**Finding the strain along [001] under uniaxial stress that gives Zr2TiNbSi4 (Pmmm) the wanted transverse strain**

This page tracks a search: what strain along [001] under uniaxial stress brings the transverse strain of Zr2TiNbSi4 (Pmmm) to -0.190 %, to within 0.020 %? The calculations use PBE in VASP. The workflow accepts only -1, -0.5, +0.5 and +1 % as settings, so the answer has to come from this list.

We start at -0.5 % and get 0.097 %. The current value is too high. Physics tells us that a crystal that is stretched in one direction usually shrinks across it. On that basis we pick +1 % next and get -0.190 %. The result falls within the tolerance, and we stop after two runs.